The aim here is to find the share of Fe replaced by Mo at which Fe3Ni2 (C2/m) has a lattice parameter a of 11.90 Å, within 0.05 Å, using PBE calculations in the unnamed code. The permitted settings are fixed at 0, 33.3, 66.7 and 100 %, and no other values can be requested.

At 66.7 %, the initial run yields 12.30 Å. Too high. A single run cannot indicate the direction of change, so we try 0 % next, which gives 11.70 Å. Drawing a straight line through the two most recent points suggests about 22 %. The closest setting that can be used is 33.3 %, yielding 11.87 Å. As this falls within the tolerance, the search is complete after three runs.